The search concerns Cd4Te2SeS (Pm) and asks which pressure brings its lattice parameter b to 4.4420 Å, within 0.0030 Å. The answer is obtained from PBE calculations in VASP 6.6.1. Calculations are available only at 0, 0.5, 1, 1.5 and 2 GPa.

The first run, at 2 GPa, gives 4.4217 Å. The value obtained so far is too low. Since pressure usually shortens the lattice parameters, the next setting is 1 GPa, which gives 4.4517 Å. A straight line through the last two runs reaches the target at about 1.32 GPa. The nearest available setting lies at 1.5 GPa, where the result is 4.4363 Å. Between the neighbouring settings 1 GPa and 1.5 GPa the result passes through 4.4420 Å, but neither setting gives a value within the tolerance. The closest result, 4.4363 Å, belongs to 1.5 GPa. A linear estimate places the target at about 1.31 GPa.